The aim is to find the biaxial strain in the (001) plane at which Mg2Zn5CdO8 (Cm) attains a mean nearest-neighbour distance of 2.0104 Å (tolerance 0.0005 Å). Calculations with MACE-MPA-0 in MACE are used to answer this. Calculations are available only at the following settings: -1, -0.5, 0, +0.5 and +1 %.

A first calculation is made at -0.5 %, with the result 2.0053 Å. At this stage the result is too low. It is known that stretching a crystal usually moves its atoms apart. The search therefore moves to +0.5 %, where the value is 2.0107 Å. The target is thereby reached within the tolerance, which ends the search after a total of two runs.